The task is to find the pressure at which TiAl (WC type) has a volume per atom of 15.275 Å³, within 0.080 Å³. Calculations with SevenNet-0, run in SevenNet, provide the answer. The available runs cover 0, 4, 8 and 12 GPa and nothing in between.

The search opens at 8 GPa, where the result is 15.658 Å³.

It is known that pressure lowers the volume per atom. With the current value too high, the search moves to 12 GPa and obtains 15.236 Å³.

The value meets the target of 15.275 Å³ within the tolerance. The search is complete after two runs.